Crystals that contain gallium: looking for a chosen minimum direct gap

Using PBE+D3(BJ) in Quantum ESPRESSO, we go through 9 crystals that contain gallium one by one, looking for a minimum direct gap of 1.656 eV within 0.050 eV. Earlier calculations give the mean nearest-neighbour distance of each candidate, listed below.

| candidate | structure | mean nearest-neighbour distance (Å) |
|---|---|---|
| AlGa5N6 | P-6m2 | 1.851 |
| GaCuSe2 | I-42d | 2.404 |
| GaInTeSe | R3m | 2.645 |
| ZnGa2Se4 | I-4 | 2.436 |
| GaAs | wurtzite | 2.459 |
| LaGaTe3 | P3m1 | 2.845 |
| Ga8Se7S | P3m1 | 2.450 |
| Ga4In4Se7S | P3m1 | 2.548 |
| Ga2AsP | P-4m2 | 2.392 |

Past results for crystals that contain gallium point the way: a larger mean nearest-neighbour distance has mostly come with a smaller minimum direct gap, and the choice follows from that.

1. The search begins with Ga8Se7S. Its minimum direct gap is 0.780 eV.
2. That is too low, so a crystal with a smaller mean nearest-neighbour distance is next: AlGa5N6, whose mean nearest-neighbour distance is 1.851 Å. It gives 1.720 eV.
3. Being too high, this points towards a larger mean nearest-neighbour distance. The candidate Ga2AsP, with a mean nearest-neighbour distance of 2.392 Å, gives 1.068 eV.

We are closing this search with no hit. Judging by the results so far and the rule we searched by, the mean nearest-neighbour distance of the wanted crystal should lie between 1.851 Å and 2.392 Å. None of the untried candidates has a mean nearest-neighbour distance in that interval. The closest was AlGa5N6, with 1.720 eV.